Work function across a set of films that contain silicon

Among 12 films that contain silicon, a crystal with a work function within 0.03 eV of 4.11 eV is sought. Each candidate is calculated in turn with r2SCAN, using the unnamed plane-wave code. The following table gives each candidate with its mean nearest-neighbour distance, taken from earlier calculations.

| candidate | crystal structure | film | mean nearest-neighbour distance (Å) |
|---|---|---|---|
| PdPtSiGe(010) | Pmc2_1 | 6.1 Å | 2.42 |
| Ti4Si2GePb(010) | – | 7 Å, Pb at the surface | 2.64 |
| NbWSi2C4(11-20) | P3m1 | 7.8 Å | 1.90 |
| Ni2SiGe(100) | P2_1 | 4.6 Å | 2.33 |
| ZrTiSi4(010) | Amm2 | 7.2 Å | 2.48 |
| Si3SnC2(11-20) | P3m1 | 5.3 Å | 1.94 |
| TaSi2(11-20) | P6_222 | 6.4 Å | 2.53 |
| BaPt4Si4(100) | I4/m | 12.7 Å | 2.47 |
| HfTiSi4(110) | F222 | 8.4 Å | 2.51 |
| MoSiC2(11-20) | P6_3mc | 4.7 Å | 1.86 |
| Sc2AlSi2(100) | P4/mbm | 16.4 Å | 2.55 |
| PdSi(100) | Pnma | 11.1 Å | 2.41 |

Among films that contain silicon, a larger mean nearest-neighbour distance has mostly gone with a smaller work function in earlier results, and the search uses this as a guide.

We start with Sc2AlSi2(100), which gives 3.55 eV. This lies below the target. With its smaller mean nearest-neighbour distance of 2.33 Å, Ni2SiGe(100) is calculated next and gives 4.65 eV. A linear estimate from the last two results places the target near a mean nearest-neighbour distance of 2.44 Å. The closest remaining candidate is PdPtSiGe(010), at 2.42 Å, with 4.27 eV. From a straight line through the two latest results, the target corresponds to a mean nearest-neighbour distance of roughly 2.46 Å. Among the remaining crystals, BaPt4Si4(100) (2.47 Å) is closest. Its result is 4.18 eV. A straight line through the last two results puts the target at a mean nearest-neighbour distance of about 2.51 Å. Of the remaining candidates, HfTiSi4(110) comes nearest (2.51 Å) and gives 4.10 eV. The target of 4.11 eV is met by HfTiSi4(110), with 4.10 eV. The search took five runs.